A search among crystals of space group P-42_1m for a chosen band gap

Using HSE06 in VASP 6.6.1, I calculated the band gap for one candidate at a time, to find which of 8 crystals of space group P-42_1m reaches 4.582 eV within 0.080 eV. The structures were not relaxed in these calculations but had been relaxed with PBE before. The mean atomic mass is already known for every candidate and is listed below:

| candidate | mean atomic mass (u) |
|---|---|
| HfGeO4 | 53 |
| NbWO4 | 57 |
| SiGeO4 | 27 |
| HfTiO4 | 48 |
| ZrGeO4 | 38 |
| TiGeO4 | 31 |
| AlGaWO6 | 42 |
| MgZnF4 | 28 |

The search was guided by a trend seen in earlier results for crystals of space group P-42_1m, namely that a higher mean atomic mass mostly comes with a smaller band gap.

1. Starting with HfTiO4, I obtained a band gap of 3.770 eV.
2. That is too low, so I took a crystal with a lower mean atomic mass next: AlGaWO6, with a mean atomic mass of 42 u. It gave 2.620 eV.
3. This went against the rule of thumb: with AlGaWO6, the value moved further from the target. Evidently the mean atomic mass is not the only factor, and I continued. As the value was too low, I moved to TiGeO4, whose mean atomic mass of 31 u is lower. It gave 3.126 eV.
4. Since this falls short of the target, I turned to a crystal with a lower mean atomic mass, namely SiGeO4 (27 u), and obtained 4.623 eV.

This is the crystal I was looking for, so the search ends here.